Screening of crystals with the half-Heusler structure for a specified Debye temperature

We sought to identify which of 11 crystals with the half-Heusler structure has a Debye temperature of 298.9 K, to within 7.0 K, by calculating the Debye temperature of one candidate at a time with PET-OMat-S in UPET. The volume per atom of each candidate, as obtained in earlier calculations, appears in the table below.

<table>
<tr><th>candidate</th><th>volume per atom (Å³)</th></tr>
<tr><td>MgAuSn</td><td>23.103</td></tr>
<tr><td>ThPtSn</td><td>26.381</td></tr>
<tr><td>NbNiSi</td><td>15.222</td></tr>
<tr><td>RuWSi</td><td>16.490</td></tr>
<tr><td>TaAlPt</td><td>18.586</td></tr>
<tr><td>FeNiSb</td><td>16.839</td></tr>
<tr><td>HfGaAu</td><td>20.487</td></tr>
<tr><td>CuAgSn</td><td>19.769</td></tr>
<tr><td>HfVSi</td><td>19.030</td></tr>
<tr><td>CdCuSb</td><td>21.541</td></tr>
<tr><td>InCuSn</td><td>21.996</td></tr>
</table>

The selection relied on a trend seen in earlier results for crystals with the half-Heusler structure, in which a larger volume per atom usually accompanies a lower Debye temperature. We began with ThPtSn, for which the Debye temperature was calculated to be 215.7 K. To raise the value, a candidate with a smaller volume per atom was selected. MgAuSn, with 23.103 Å³, gave 131.9 K. The result for MgAuSn moved away from the target, contrary to the rule of thumb, which indicates that the volume per atom is not the only factor. The search was nevertheless continued. To raise the value, a candidate with a smaller volume per atom was selected. RuWSi, with 16.490 Å³, gave 343.3 K. Linear estimation from the two most recent results points to a volume per atom of about 17.879 Å³. Among the remaining crystals, TaAlPt, with 18.586 Å³, is closest and gave 300.0 K. As the value lies within the tolerance, this is the crystal sought, found after four runs.